The pressure that gives InP (wurtzite) a chosen minimum direct gap

At which pressure does the minimum direct gap of InP (wurtzite) reach 0.667 eV? A deviation of 0.007 eV is allowed. The runs use PBEsol in SIESTA. The settings at which a calculation may be performed are restricted to 0, 0.5, 1 and 1.5 GPa.

The search begins at 0 GPa. There the value is 0.624 eV. An end setting was tried first, and the value was too low. The remaining settings all lie on one side of it. Next comes 0.5 GPa, which gives 0.669 eV.

The run at 0.5 GPa gives 0.669 eV. This meets the target of 0.667 eV. The search took two runs. Between the runs, the value 0.667 eV is reached at roughly 0.478 GPa. This comes from interpolation.